### Tuning the band gap of W2MoSe2S4 (P3m1) by strain along [0001] under uniaxial stress

We want to find the strain along [0001] under uniaxial stress at which W2MoSe2S4 (P3m1) has a band gap of 0.75 eV, to within 0.01 eV. The calculations are done with PBE+D3(BJ) in GPAW. For this question, only the settings -2, -1, 0, +1 and +2 % are open to us in the runs.

Run 1 is made at 0 %. Result: 0.69 eV.

That is too low. With one run we cannot tell which way to go, so a second run is made at +1 %. It gives 0.75 eV. The target is reached within the tolerance after two runs, and the search is complete.